### The band gap of AlInO3 (R32) and the biaxial strain in the (11-20) plane needed to hit the target

My goal was a band gap of 2.50 eV for AlInO3 (R32), within 0.01 eV, by adjusting the biaxial strain in the (11-20) plane. I did the calculations in VASP at the PBEsol level. The settings available to me are -0.8, 0, +0.8 and +1.6 %, and nothing in between.

I started at 0 % and got 2.47 eV. This was too low. To see which way the value moves, I ran +0.8 % as well and got 2.40 eV. The last step went the wrong way, so I tried -0.8 % on the other side. It gave 2.50 eV. This is close enough to 2.50 eV, and the search ended with that run.

Listed in the order I made them, these are all the runs mentioned above.

| strain (%) | band gap (eV) |
|---|---|
| 0 | 2.47 |
| 0.8 | 2.40 |
| -0.8 | 2.50 |